To find the biaxial strain in the (001) plane at which the band gap of Ba2ZrPbO6 (Fm-3m) is 3.767 eV, within 0.020 eV, I ran a series of calculations with HSE06@PBE in GPAW 26.7.0. For the structures, I took the ones previously relaxed with PBE. Runs are possible only at -3, -2, -1 and 0 %, so that is the set of settings to choose from.

At 0 %, the first calculation came out at 3.621 eV. Because the run at the end of the range already gave too low a value, the remaining candidates all lay on one side of it. Of those, -2 % was next, and it gave 3.920 eV. Drawing a straight line through the last two results puts the target at roughly -1.0 %. The closest setting I could use was -1 %, and there the result was 3.767 eV. Since this lies within the tolerance, the search was complete after three runs.